## Which of the indium-doped crystals that contain arsenic has the wanted substitution energy

Which of 9 indium-doped crystals that contain arsenic has a substitution energy of 0.13 eV, within 0.02 eV? We calculate the substitution energy for one candidate at a time with PBEsol in GPAW.

Earlier calculations give the distance to the site's neighbours for every candidate. These values are collected in the following table.

```
candidate    crystal structure                      defect  mean distance to neighbours (Å)
Ga8SbAs7                   R3m  In-doped, cell of 48 atoms                            2.605
AlGa5As6                  P3m1  In-doped, cell of 48 atoms                            2.579
GaAl3As4                 P-43m  In-doped, cell of 32 atoms                            2.605
Al4GaSb2As3               Imm2  In-doped, cell of 30 atoms                            2.666
GaAlAs2                    R3m  In-doped, cell of 28 atoms                            2.600
Al2AsP                    P3m1  In-doped, cell of 36 atoms                            2.559
Al5GaAs6                  P3m1  In-doped, cell of 48 atoms                            2.583
Ga3Sb2As                  Imm2  In-doped, cell of 30 atoms                            2.712
Al5B2As5P2                 R3m  In-doped, cell of 42 atoms                            2.540
```

Earlier results for indium-doped crystals that contain arsenic suggest a rule. Those with a larger distance to the site's neighbours mostly show a lower substitution energy, and this steers the choice.

The first candidate is In-doped GaAlAs2. Its substitution energy comes out as 0.52 eV.

The result exceeds the target. We pick a crystal with a larger distance to the site's neighbours, In-doped Ga3Sb2As at 2.712 Å, and obtain 0.13 eV.

This crystal meets the target of 0.13 eV, and the search stops here.